Screening crystals that contain phosphorus for a specified minimum optical phonon frequency

The aim is to identify, among 10 crystals that contain phosphorus, a crystal whose minimum optical phonon frequency is 78.1 cm⁻¹ to within 3.0 cm⁻¹. Candidates are calculated one after another with PBEsol using VASP. The bulk modulus of each candidate is known from earlier calculations and is listed below.

```
candidate,structure,bulk modulus (GPa)
AlIn2AsP2,Cm,68.84
In4Sb2AsP,R3m,49.45
Al4Sb3P,R3m,58.72
Al2GaP2N,Imm2,107.41
AlGa4As4P,Imm2,73.02
B4Sb3P,P-43m,118.47
Al4SbP3,R3m,74.25
Al8Sb4As3P,C2,63.77
AgBiPI,R3m,54.48
MgP2O6,P4_2/mnm,242.31
```

The search draws on a tendency seen in earlier results for crystals that contain phosphorus, where those with a higher bulk modulus mostly also have a higher minimum optical phonon frequency. For In4Sb2AsP, the first crystal calculated, the minimum optical phonon frequency is 27.4 cm⁻¹. Since the result is below target, B4Sb3P is chosen for its higher bulk modulus of 118.47 GPa. It gives 130.0 cm⁻¹. The straight line through the two most recent results reaches the target at a bulk modulus of about 83.56 GPa. Al4SbP3, whose bulk modulus of 74.25 GPa is nearest, yields 51.8 cm⁻¹. This result is too low. A crystal with a higher bulk modulus is therefore next. This is Al2GaP2N, with a bulk modulus of 107.41 GPa. It gives 105.1 cm⁻¹. After four runs, the search is complete and has not found the wanted crystal. The interval from 74.25 GPa to 107.41 GPa is where its bulk modulus is expected to lie, judging by the results so far and the search rule, yet no remaining candidate falls inside it. The value closest to the aim of 78.1 cm⁻¹ was 51.8 cm⁻¹, obtained for Al4SbP3.